The question is at which biaxial strain in the (0001) plane the band gap of NaLiTaNbO6 (R3) reaches 3.28 eV, within 0.01 eV. Calculations with PBE in CP2K 2026.2 are used to answer it. Runs can be carried out at -2.4, -1.6, -0.8 and 0 %, and at no other setting.

The first setting tried is 0 %. It gives 3.21 eV. The first run used an extreme setting, and its value was too low. Only settings on one side therefore remain. The next run uses -0.8 %. It gives 3.25 eV.

The last two runs define a straight line that meets the target at roughly -1.40 %. The setting -1.6 % lies closest to this. It gives 3.28 eV. The target of 3.28 eV is thus met within the tolerance. The search ends after three runs.